### PbO (P4/nmm): setting the band gap by number of layers

We want to know at what number of layers the band gap of PbO (P4/nmm) comes to 2.551 eV, give or take 0.060 eV. To find out, we run LDA in CP2K. The crystal structures had been relaxed with rVV10 before these calculations. Runs can only be done at the following settings: 1, 2, 3 and 4 layers.

The first setting is 4 layers, which gives 1.370 eV.

The first run, at the outermost setting, gave a value that is too low. With that, the search can only move in one direction. Next comes 2 layers, with a result of 1.849 eV.

We moved in the right direction but are not there yet. The next run, further on at 1 layer, gives 2.562 eV.

This is within the tolerance of the target, so the search stops here.